**Screening crystals of space group P-6m2 for a specified longitudinal speed of sound**

Among 11 crystals of space group P-6m2, a longitudinal speed of sound of 4.857 km/s, within 0.100 km/s, is sought. Each candidate is calculated in turn with PET-OMat-S in UPET 0.3.1.

The table gives the mean nearest-neighbour distance of every candidate from earlier calculations.

<table>
<tr><th>candidate</th><th>mean nearest-neighbour distance (Å)</th></tr>
<tr><td>Ta2Nb3N5</td><td>2.24</td></tr>
<tr><td>MgTiIn2N4</td><td>2.09</td></tr>
<tr><td>NiIr5</td><td>2.66</td></tr>
<tr><td>InNi3Bi</td><td>2.55</td></tr>
<tr><td>ZrTaN2</td><td>2.25</td></tr>
<tr><td>NiIrRu2</td><td>2.60</td></tr>
<tr><td>Ni2CuMo</td><td>2.54</td></tr>
<tr><td>ScV2BrN2</td><td>2.12</td></tr>
<tr><td>Al2NiCu</td><td>2.50</td></tr>
<tr><td>Mg2TeSe</td><td>2.86</td></tr>
<tr><td>Mg2ScSe3F</td><td>2.58</td></tr>
</table>

Within crystals of space group P-6m2, earlier results show mean nearest-neighbour distance and longitudinal speed of sound mostly moving in opposite directions, a larger mean nearest-neighbour distance with a lower longitudinal speed of sound. This guides the search. The first candidate is Ni2CuMo, with a longitudinal speed of sound of 5.127 km/s. Too high. Next is a crystal with a larger mean nearest-neighbour distance: NiIrRu2, at 2.60 Å. It gives 5.640 km/s. Against the rule of thumb, NiIrRu2 moved the result away from the target. The mean nearest-neighbour distance does not decide alone. Since the last result was too high, a candidate with a larger mean nearest-neighbour distance was taken. For Mg2TeSe (2.86 Å), 4.332 km/s was obtained. The result lies below the target, so NiIr5 is tried next, as its mean nearest-neighbour distance is smaller (2.66 Å). It gives 4.832 km/s. The result is within the tolerance. This crystal is the one sought, found after four runs.